## How the share of Zr replaced by Zn controls the volume per atom of Zr (hcp)

We want the share of Zr replaced by Zn at which Zr (hcp) has a volume per atom of 15.7 Å³, give or take 0.4 Å³. To find it we run PBEsol calculations with VASP 6.6.1. Keep in mind, though, that runs are possible at 0, 25, 50, 75 and 100 % and nowhere in between.

We start at 100 %, which gives 14.0 Å³.

An extreme setting was tried first, and its value is too low. The search therefore moves to the remaining side, starting with 75 %, which yields 15.7 Å³. That result is within the tolerance, and the search ends.